The aim is to identify, among 16 crystals of three elements, a crystal with a transverse speed of sound of 1.34 km/s within 0.20 km/s, calculating the transverse speed of sound of one candidate after another with PBEsol+D3 in GPAW 26.7.0. For each candidate the volume per atom is already known from earlier calculations, and these values are collected in the following table.

```
candidate         structure  volume per atom (Å³)
CsZnCl3    cubic perovskite                 24.09
CsCdBr3    cubic perovskite                 32.40
Ga3InP4               P-43m                 21.38
GaInP2                P-4m2                 22.49
GaIn3P4               P-43m                 23.63
In2BiAs               P-4m2                 31.89
CsGeBr3    cubic perovskite                 32.24
CsNa2Bi             Heusler                 32.69
Zn3Te2Se              I-4m2                 25.20
CsNa2Sb             Heusler                 31.06
Mg3ZnSe4              P-43m                 24.46
Cd3Te2Se              I-4m2                 30.82
SiGeC6                P-4m2                  8.21
Ba4SeS3               Pm-3m                 32.27
GaB3N4                P-43m                  7.20
Ga2AsP                P-4m2                 21.43
```

Earlier results for crystals of three elements point to a tendency for the transverse speed of sound to be lower when the volume per atom is larger, and the search makes use of this.

1. The first candidate is GaB3N4, with a calculated transverse speed of sound of 7.08 km/s.
2. That is too high, so a crystal with a larger volume per atom is chosen next: CsCdBr3, whose volume per atom is 32.40 Å³. It gives 1.81 km/s.
3. The value is too high, which points to a larger volume per atom. The next choice, CsNa2Bi at 32.69 Å³, yields 1.46 km/s.

The value is close enough to the target of 1.34 km/s, so the search ends with this crystal.